We search among 11 films that contain potassium for a crystal with a work function of 2.87 eV, within 0.09 eV. We calculate the work function for one candidate at a time with PBE in VASP 6.6.1.

For each candidate, the mean nearest-neighbour distance is known from earlier calculations, as the following table shows.

\begin{tabular}{lrrr}
\hline
candidate & crystal structure & film & mean nearest-neighbour distance (Å) \\
\hline
K3P(10-10) & P6\_3/mmc & 9.9 Å & 3.129 \\
KLaAl8(010) & C2/m & 8.9 Å & 2.805 \\
KFeSe2(001) & C2/c & 10.4 Å & 2.553 \\
K3In(111) & – & 12 Å, In at the surface & 3.917 \\
K2CuAs(010) & Cmcm & 15.2 Å & 2.807 \\
KSb(010) & P2\_1/c & 14.2 Å & 3.206 \\
KMnP(100) & P4/nmm & 9.5 Å & 2.587 \\
KHg2(110) & Imma & 4.5 Å & 3.325 \\
KFe2As2(101) & I4/mmm & 3.6 Å & 2.541 \\
Cs2K(110) & – & 11 Å, Cs at the surface & 4.539 \\
K2InCuP2(001) & – & 7 Å, K at the surface & 2.803 \\
\hline
\end{tabular}

The choice of candidates follows a trend seen in earlier results for films that contain potassium. In these, a larger mean nearest-neighbour distance usually comes with a smaller work function.

The search begins with Cs2K(110), which yields 2.21 eV. The result lies below the target, which points to K3In(111) with its smaller mean nearest-neighbour distance of 3.917 Å. It yields 2.29 eV. Since the result is too low, the next candidate has a smaller mean nearest-neighbour distance. KHg2(110) (3.325 Å) gives 2.78 eV. KHg2(110) gives 2.78 eV, within the tolerance, so the search stops here after three runs.